We want the mean nearest-neighbour distance of MgNi3C (Pm-3m) to be 2.022 Å, within 0.002 Å. The question is which pressure gives this. Calculations with PBEsol in VASP 6.6.1 answer it. The runs can be done at 0, 3, 6 and 12 GPa. No other settings are possible.

At 0 GPa, the first calculation gives 2.043 Å. The value so far is too high. We know that pressure usually brings the atoms closer together. So the next setting is 3 GPa, on the side this points to. It gives 2.033 Å. By a linear estimate, the target is reached at about 6.3 GPa. We take 6 GPa, the nearest setting. The run gives 2.023 Å. The run at 6 GPa gives 2.023 Å, within the tolerance. The answer is 6 GPa, found after three runs.